At which pressure does the volume per atom of MgZnO2 (P3m1) come to 11.836 Å³, within 0.030 Å³? I tried to answer this with vdW-DF-cx calculations in SIESTA. I could only run the calculations at 0, 1.5, 3 and 6 GPa, so the answer has to come from those settings.

I began with 0 GPa, which gives 12.122 Å³. So far the value was too high. It is well established that pressure lowers the volume per atom, so the next setting to try was 1.5 GPa, and it gave 11.978 Å³. A straight line through the last two runs reaches the target at about 3.0 GPa. The nearest setting available is 3 GPa, and it gives 11.836 Å³. Since this is within the tolerance, there was no need for another run.